Matching a wanted mean nearest-neighbour distance within a set of crystals of space group R-3m that contain ruthenium

The target is a mean nearest-neighbour distance of 2.58 Å, within 0.01 Å, and the candidates are 13 crystals of space group R-3m that contain ruthenium. Calculations with PBEsol in VASP 6.6.1 are run for one of them at a time. For every candidate we already have the mean atomic mass, and the table gives it.

| candidate | mean atomic mass (u) |
|---|---|
| FeRu | 78 |
| NiCuRu2 | 81 |
| RhRu3 | 102 |
| AgRu | 104 |
| Y2NiRu3 | 90 |
| NiAgRu2 | 92 |
| CoRuMo4 | 91 |
| CoRuSi2Ge2 | 60 |
| Cu3Ru2 | 79 |
| RuMo | 99 |
| NbRu | 97 |
| NiRu3Si8 | 49 |
| IrRu3 | 124 |

We are guided by earlier results for crystals of space group R-3m that contain ruthenium, in which those with a higher mean atomic mass mostly show a larger mean nearest-neighbour distance.

1. We start with CoRuSi2Ge2, which gives 2.35 Å.
2. Too low. The next candidate, NiAgRu2, has a higher mean atomic mass of 92 u and gives 2.56 Å.
3. From a linear estimate based on the last two results, the target lies at a mean atomic mass of about 95 u. The nearest remaining candidate, NbRu with 97 u, gives 2.75 Å.

The search closes here without finding the crystal. From what we have computed, and from the rule that steered us, its mean atomic mass ought to lie between 92 u and 97 u. There is, however, no remaining candidate in that range. Of everything tried, NiAgRu2 came closest, with 2.56 Å.